This part of the work searches over biaxial strain in the (001) plane for CaSe (rock salt) until its lattice thermal conductivity at 300 K matches 15.7 W/(m K) to within 0.3 W/(m K), using PBEsol calculations in Quantum ESPRESSO 7.5. Only -3, -2, -1 and 0 % are open to us as settings for the runs.

We started at 0 % and got 15.2 W/(m K). A value that is too low from the very end of the range narrows things down to one side. Our next run therefore used −2 %, and it returned 18.5 W/(m K). With the target somewhere between the runs at −2 % and 0 %, we picked −1 %, which lies between them. It comes out at 16.7 W/(m K). The search ends without a match. The target of 15.7 W/(m K) falls between the results for −1 % and 0 %, two neighbouring settings, yet both miss the tolerance. 0 % comes closest at 15.2 W/(m K), and interpolating linearly puts the target at roughly −0.3 %.